Tuning the mean nearest-neighbour distance of Sr2PdO3 (Immm) by strain along [001] under uniaxial stress

The strain along [001] under uniaxial stress is sought at which the mean nearest-neighbour distance of Sr2PdO3 (Immm) comes to 2.1462 Å, to within 0.0020 Å. Runs use WC with SIESTA. The answer is limited to the computed settings, which are -1, 0, +1 and +2 %.

The first run, at 0 %, gives 2.1601 Å.

So far the value is too high. It is known that stretching a crystal usually moves its atoms apart. Accordingly -1 % is tried next and yields 2.1460 Å.

This is within the tolerance of the target, and the search ends after two runs.